# Which of the films with (0001) faces has the wanted ionisation energy

I wanted one of 17 films with (0001) faces with an ionisation energy of 2.845 eV, within 0.200 eV. The candidates were calculated one by one with PBEsol in VASP 6.6.1. These are the band gap values from earlier calculations, one per candidate:

| candidate | crystal structure | film | band gap (eV) |
|---|---|---|---|
| MgSnO3(0001) | R-3 | 9.4 Å | 3.036 |
| MgTiO3(0001) | R-3 | 4.6 Å | 3.457 |
| SiO2(0001) | P3_121 | 12.7 Å | 3.735 |
| ScIn3O6(0001) | – | 10 Å, Sc at the surface | 2.025 |
| Sr3AlN3(0001) | P6_3/m | 5.3 Å | 0.750 |
| Na3Bi(0001) | P6_3/mmc | 4.8 Å | 0.176 |
| GeSb2Te2Se2(0001) | R-3m | 13.0 Å | 0.391 |
| Gd2SO2(0001) | – | 12 Å, S at the surface | 1.683 |
| LaCl3(0001) | P6_3/m | 8.6 Å | 3.940 |
| Y2O3(0001) | – | 10 Å, Y at the surface | 2.465 |
| Gd2O3(0001) | – | 12 Å, O at the surface | 2.997 |
| TlMo3Te3(0001) | P6_3/m | 9.1 Å | 0.151 |
| AlInTe3(0001) | R-3 | 6.5 Å | 0.340 |
| CO2(0001) | P3_221 | 6.1 Å | 5.013 |
| Ba3GaN3(0001) | – | 8 Å, Ga at the surface | 0.593 |
| Ge(0001) | P6_3/mmc | 10.1 Å, H-capped | 0.147 |
| ZnSnO3(0001) | R-3 | 4.7 Å | 2.534 |

Looking at earlier results for films with (0001) faces, those with a larger band gap tend to have a higher ionisation energy. I used that to pick candidates.

1. First up: Gd2O3(0001), with an ionisation energy of 5.841 eV.
2. Too high. Moving to a smaller band gap, the next candidate is Ba3GaN3(0001) (0.593 eV), which gives 2.958 eV.

It's within the tolerance, so this is the one. Total: two runs.